We look for the biaxial strain in the (001) plane that brings the density of SiO2 (C222_1) to 2.229 g/cm³, within 0.006 g/cm³, calculating each setting with rigid-ion Morse in LAMMPS 22 Jul 2025. We can only run the calculations at -0.75, 0, +0.75 and +1.5 %.

First setting: 0 %. Result: 2.187 g/cm³. So far the result is too low. We know that stretching a crystal usually lowers its density, so the next run uses −0.75 %. It gives 2.231 g/cm³. This meets the target of 2.229 g/cm³ within the tolerance. The search is complete. The runs, interpolated, would give exactly 2.229 g/cm³ at about −0.716 %.